Dependence of the isotopically pure lattice thermal conductivity at 300 K of BAs (zinc blende) on strain along [110] under uniaxial stress

Calculations with UPET 0.3.1 at the PET-MAD-S 1.6 level are used to find the strain along [110] under uniaxial stress at which BAs (zinc blende) has an isotopically pure lattice thermal conductivity at 300 K of 1351 W/(m K) ± 2 W/(m K). Runs exist for -2.25, -1.5, -0.75 and 0 % only. Other settings are not covered.

A first calculation at 0 % gives 1344 W/(m K). Result of the first run, at an extreme setting: too low. Settings on one side are therefore excluded, and -1.5 % is run next. It gives 1369 W/(m K). A straight line through the last two runs reaches the target at about -0.42 %. The nearest available setting is -0.75 %, which gives 1351 W/(m K). This value meets the target within the tolerance, and the search is finished after three runs.

The following table lists every run described above, in order of execution.

```json
[
  {"strain (%)": 0, "lattice thermal conductivity at 300 K, single isotopes (W/(m K))": 1344},
  {"strain (%)": -1.5, "lattice thermal conductivity at 300 K, single isotopes (W/(m K))": 1369},
  {"strain (%)": -0.75, "lattice thermal conductivity at 300 K, single isotopes (W/(m K))": 1351}
]
```